The task is to find the pressure at which SeC2S2N2 (Pnma) has a lattice parameter c of 4.435 Å, give or take 0.010 Å. We use PET-OMat-S+D3(BJ) in UPET and try one setting after another. Only 0, 0.5, 1 and 1.5 GPa are available as settings for the runs, and any answer must be chosen from among them.

A first run at 1.5 GPa gives us 4.202 Å. Because the current value is too low, we need to push it the other way. Here a basic physical fact helps: pressure usually shortens the lattice parameters. Following it, we choose 1 GPa and obtain 4.261 Å. The value moved toward the target without reaching it, so we take a further step to 0 GPa. The result is 4.432 Å. This is close enough to 4.435 Å to count as a match, so no further runs are needed. In total we made three runs.